We want to know at which share of N replaced by Se the maximum gap near the Fermi level of MgSiN2 (Pna2_1) comes to 2.56 eV, allowing 0.07 eV either way. WC calculations in SIESTA will tell us. The crystal structures had been relaxed with HSE06 before these calculations. The available runs cover 0, 3.12, 6.25 and 12.5 %, and no other settings.

The first run, at 3.12 %, gives 2.69 eV.

We are above the target. To find out which direction helps, we run at 12.5 % as well, which gives 1.88 eV.

Since the results at 3.12 % and 12.5 % bracket the target, we try 6.25 %, which lies between them, and get 2.51 eV.

The result is within the tolerance, and the search is finished after three runs.

By interpolation, the setting for exactly 2.56 eV is about 5.38 %.